We seek, among 12 crystals that contain titanium, a crystal whose formation energy is -2.01 eV/atom, to within 0.10 eV/atom. Candidates are calculated one after another with WC in SIESTA. Earlier calculations give the volume per atom of every candidate. These values are collected in the following table.

```
candidate     structure  volume per atom (Å³)
TiSnPb2O6           R3m                  13.1
BaCaTi2O6          Amm2                  12.4
Zr2TiNbO8           I-4                  10.8
Sr2HfTiO6          Amm2                  13.0
HfTiMoN3           P3m1                  10.3
TiAl4Cu          I4/mmm                  18.4
ZrHfTi2Si3Ge         Pm                  16.2
BaSrTi2O6          P4mm                  12.3
TiWGe2             Pmm2                  15.6
TiAlWC           P6_3mc                  13.3
Ti3Al          P6_3/mmc                  16.2
TiCoSi             Pnma                  12.7
```

Earlier work on crystals that contain titanium shows a common tendency. Those with the larger volume per atom mostly also have the higher formation energy. The next candidate is chosen with this in mind.

The first candidate is Ti3Al. Its formation energy comes out as -0.30 eV/atom.

The next candidate, TiAlWC, has a smaller volume per atom of 13.3 Å³, since the last result was too high. It gives -0.54 eV/atom.

The result exceeds the target. We therefore turn to Zr2TiNbO8, whose volume per atom of 10.8 Å³ is smaller. Its value is -3.24 eV/atom.

The straight line through the previous two results points to a volume per atom of about 11.9 Å³. The nearest candidate left is BaSrTi2O6, whose volume per atom is 12.3 Å³. The result is -3.37 eV/atom.

Contrary to the rule of thumb, BaSrTi2O6 takes the result further from the target. Other factors besides the volume per atom must play a part. We go on. The next candidate, TiSnPb2O6, has a larger volume per atom of 13.1 Å³, since the last result was too low. It gives -1.95 eV/atom.

This lies within the tolerance. This crystal is the one that was sought.